## A target effective electron mass among crystals of space group Pmm2

Using PBEsol in GPAW 26.7.0, we calculate the effective electron mass of 11 crystals of space group Pmm2 one at a time until one lies within 0.009 mₑ of 0.133 mₑ.

For each candidate the band gap is already known from previous calculations, as shown below.

| candidate | band gap (eV) |
|---|---|
| Cd3TeSeS | 0.366 |
| RbYSO | 1.394 |
| Mg4TeSe2S | 1.728 |
| ScInN2 | 1.354 |
| Al5InAs4P2 | 1.138 |
| MgZnTeSe | 1.217 |
| BaSr3Sn4O12 | 1.643 |
| Zn8Te7Se | 1.029 |
| Zn4SeS3 | 1.734 |
| MgZnSeS | 1.962 |
| Al5InSb2As4 | 0.569 |

Among crystals of space group Pmm2, a larger band gap has mostly gone with a larger effective electron mass in earlier results. The search uses this to choose candidates. We start with ScInN2 and obtain an effective electron mass of 0.309 mₑ. The result exceeds the target. We pick a crystal with a smaller band gap, Al5InSb2As4 at 0.569 eV, and obtain 0.118 mₑ. Since the value is below the target, the next choice is Zn8Te7Se, whose band gap is larger at 1.029 eV. The result is 0.093 mₑ. The result for Zn8Te7Se moved away from the target, against the rule of thumb. The band gap is therefore not all that counts, and the search goes on. We need a higher value and therefore a larger band gap. The next candidate, MgZnTeSe (1.217 eV), yields 0.136 mₑ. This crystal meets the target of 0.133 mₑ, and the search stops here.